The task is to find, among 11 crystals with the rock-salt structure, one with a maximum zone-centre phonon frequency without LO shift of 247.79 cm⁻¹, within 10.00 cm⁻¹. Candidates are calculated one by one with PBEsol in VASP. Earlier calculations give the mean nearest-neighbour distance of each candidate:

| candidate | mean nearest-neighbour distance (Å) |
|---|---|
| TlCl | 3.17 |
| LiBr | 2.70 |
| ErAs | 2.86 |
| TlF | 2.76 |
| HfSi | 2.65 |
| TlI | 3.44 |
| BeO | 1.81 |
| InTe | 3.08 |
| TlBr | 3.28 |
| SrO | 2.57 |
| MnO | 2.17 |

Among crystals with the rock-salt structure, earlier results link the two properties. When the mean nearest-neighbour distance is larger, the maximum zone-centre phonon frequency without LO shift is mostly lower. The choice follows this.

The first candidate is TlCl. Its maximum zone-centre phonon frequency without LO shift comes out at 76.91 cm⁻¹. The last result is too low. So a crystal with a smaller mean nearest-neighbour distance is next: SrO, with 2.57 Å. It gives 206.04 cm⁻¹. The result is below the target. So the next pick is MnO, with a smaller mean nearest-neighbour distance of 2.17 Å. It gives 354.87 cm⁻¹. Summary of the search. Expected range of the mean nearest-neighbour distance: 2.17 Å to 2.57 Å. Untried candidates in that range: none. Closest result: SrO, with 206.04 cm⁻¹. The search ends without finding the wanted crystal.